Calculations with PBE in VASP 6.6.1 are used to find out at which biaxial strain in the (0001) plane the mean nearest-neighbour distance of Sc4InN5 (R-3m) equals 2.2855 Å, to within 0.0020 Å. No run can be made at settings other than -1.6, -0.8, 0, +0.8 and +1.6 %.

The starting point is 0 %, and the result there is 2.2677 Å. Because stretching a crystal usually moves its atoms apart, and the value so far is too low, the workflow moves to +0.8 %. This run gives 2.2772 Å.

From the last two runs, a linear estimate puts the target at about +1.50 %. The run is made at +1.6 %, the nearest available setting, and gives 2.2867 Å. That is close enough to the target of 2.2855 Å, and the search stops after three runs.